Suppose we need a crystal with a band gap of 6.3 eV, within 0.2 eV, from a set of 14 crystals that contain oxygen. Calculations with PBE in GPAW are done for one candidate after another. Before these calculations, all structures were relaxed with r2SCAN. The mean atomic mass of each candidate is already known and is listed below.

| candidate | mean atomic mass (u) |
|---|---|
| Y2Si2O7 (C2/m) | 31.5 |
| TaPO5 (C2/c) | 41.7 |
| Sr2HfTiO6 (Pmm2) | 49.8 |
| CdSnO2 (P4/nmm) | 65.8 |
| CO2 (P6_222) | 14.7 |
| IrO2 (rutile) | 74.7 |
| ZrTi2Pb3O9 (Cmmm) | 63.5 |
| ZrHfTi2O8 (C222) | 41.1 |
| Al2SiO5 (C2/c) | 20.3 |
| HgSiH2O4 (Pmc2_1) | 36.8 |
| LaScNb2O8 (I-4) | 41.5 |
| La2LuTaO7 (Cmmm) | 67.8 |
| ZrSiO4 (P4/nbm) | 30.6 |
| HfTiPb2O6 (Fm-3m) | 73.7 |

In earlier results for crystals that contain oxygen, the mean atomic mass and the band gap mostly move in opposite directions, those with a higher mean atomic mass having a smaller band gap. We follow this trend in choosing.

The search opens with ZrSiO4, whose band gap is 3.4 eV. This is too low, so we turn to a crystal with a lower mean atomic mass: CO2, with 14.7 u. It gives 6.4 eV. This crystal is the one we were looking for, found after two runs.